**Adjusting the pressure to obtain a chosen volume per atom for Mo3Ge (Pm-3n)**

This study searches for the pressure that brings the volume per atom of Mo3Ge (Pm-3n) to 14.728 Å³, to within 0.020 Å³, using r2SCAN calculations in VASP. Runs can be performed at 0, 1.5, 3, 4.5 and 6 GPa, and at no settings in between.

Starting from 0 GPa, the first result is 15.074 Å³. At this point the result is too high. It is known that pressure lowers the volume per atom. This points the search toward 1.5 GPa, where the value is 14.986 Å³. A straight line through the last two runs reaches the target at about 5.9 GPa. The nearest available setting is 6 GPa, which gives 14.738 Å³. This is within the tolerance of the target, so the search ends here.

The table below lists all runs described above, in the order in which they were made.

\begin{tabular}{lr}
\hline
pressure (GPa) & volume per atom (Å³) \\
\hline
0 & 15.074 \\
1.5 & 14.986 \\
6 & 14.738 \\
\hline
\end{tabular}